We look for the crystal among 13 crystals that contain fluorine whose band gap is 9.0 eV, within 0.3 eV, and calculate the band gap of one candidate at a time with r2SCAN in VASP. A prior relaxation with PBEsol supplies the crystal structures for these calculations. The table below lists the mean atomic mass of each candidate, which is already known.

```json
[
  {"candidate": "KMgF3 (cubic perovskite)", "mean atomic mass (u)": 24.1},
  {"candidate": "LuSeF (R-3m)", "mean atomic mass (u)": 91.0},
  {"candidate": "Ba2SrPbI2Cl2F4 (Pm)", "mean atomic mass (u)": 80.8},
  {"candidate": "AlTlF4 (P4/mmm)", "mean atomic mass (u)": 51.2},
  {"candidate": "NaBF4 (Cmcm)", "mean atomic mass (u)": 18.3},
  {"candidate": "TlNiAgF4 (I4mm)", "mean atomic mass (u)": 63.8},
  {"candidate": "BaCa2F6 (P-3m1)", "mean atomic mass (u)": 36.8},
  {"candidate": "Cd3Br4F2 (I4/mmm)", "mean atomic mass (u)": 77.2},
  {"candidate": "KHF2 (I4/mcm)", "mean atomic mass (u)": 19.5},
  {"candidate": "As4N3F3 (C2/m)", "mean atomic mass (u)": 39.9},
  {"candidate": "Cs2CuBiF6 (Fm-3m)", "mean atomic mass (u)": 65.2},
  {"candidate": "MnTl4SnF12 (R-3m)", "mean atomic mass (u)": 67.7},
  {"candidate": "Na2ClF (P4/mmm)", "mean atomic mass (u)": 25.1}
]
```

The search draws on a trend among crystals that contain fluorine: in earlier results, those with a higher mean atomic mass mostly show a smaller band gap. For the first candidate, KMgF3, the calculation gives 8.3 eV. That is too low, so the next candidate has a lower mean atomic mass: NaBF4, at 18.3 u. It gives 9.0 eV. This crystal fits the target of 9.0 eV, and the search concludes after two runs in total.